Calculations with PBEsol in the unnamed code are used to find the pressure for which TaVSe5 (I4mm) attains a volume per atom of 22.77 Å³, to within 0.70 Å³. The settings considered here are restricted to 0, 1.5, 3, 4.5 and 6 GPa.

Starting at 1.5 GPa, the calculation gives 34.95 Å³. It is known that pressure lowers the volume per atom. With the current value too high, the calculation was therefore repeated at 3 GPa, which yielded 33.70 Å³.

The previous step fell short in the right direction. The next run is therefore made at 6 GPa, giving 22.43 Å³. The result is therefore sufficiently close to the target of 22.77 Å³, and no further runs were needed.